I looked for the pressure at which the minimum direct gap of Y4SiO8 (C2/m) reaches 3.718 eV, within 0.007 eV, by calculating it with PBEsol in VASP. Only 0, 1.5, 3 and 6 GPa can be used as settings.

The first run, at 0 GPa, gives 3.586 eV.

The value from the first run, taken at an end of the range, was too low. The settings left to try all lie on the same side of it. Of these, 3 GPa is next, with a result of 3.658 eV.

A linear estimate from the last two points gives about 5.5 GPa, so I chose the nearest available setting, 6 GPa. This yields 3.722 eV.

This is within the tolerance of the target, so I stopped the search here.